In this exercise we look for the pressure at which Sr2TiMnO6 (P4/mmm) has a mean nearest-neighbour distance of 2.095 Å, within 0.004 Å. The calculations are done with PET-OMat-S in UPET. The setting cannot be varied freely here, because results can be obtained at 0, 4, 8 and 12 GPa and at no other values.

Starting at 0 GPa, we find 2.102 Å. So far the value is too high. Since pressure usually brings the atoms closer together, the next setting should lie on the side that corrects this, and we therefore try 8 GPa, which gives 2.067 Å. The target therefore lies between the results at 0 GPa and 8 GPa, so the next run is at 4 GPa, which lies between them. It gives 2.083 Å. The search therefore ends without a setting that satisfies the tolerance. Between the neighbouring settings 0 GPa and 4 GPa the result passes through the target of 2.095 Å, but neither run lands close enough to it. The best we can offer is 0 GPa, with 2.102 Å. Interpolating linearly between the two results, we would expect to reach the target at about 1.5 GPa.